For CaSi (Cmcm), the biaxial strain in the (001) plane is sought at which the product of resistivity and mean free path equals 24.23 ×10⁻¹⁶ Ω m² to within 0.04 ×10⁻¹⁶ Ω m². The calculations employ PBEsol and were run in the unnamed code. Calculations can be carried out only at the following settings: -0.8, 0, +0.8 and +1.6 %.

The initial run was made at 0 % and produced 24.68 ×10⁻¹⁶ Ω m². The result lies above the target. Since one run alone does not indicate the direction of change, a further calculation was performed at +1.6 %. It gave 24.25 ×10⁻¹⁶ Ω m². The result is within the tolerance, so no further runs are required.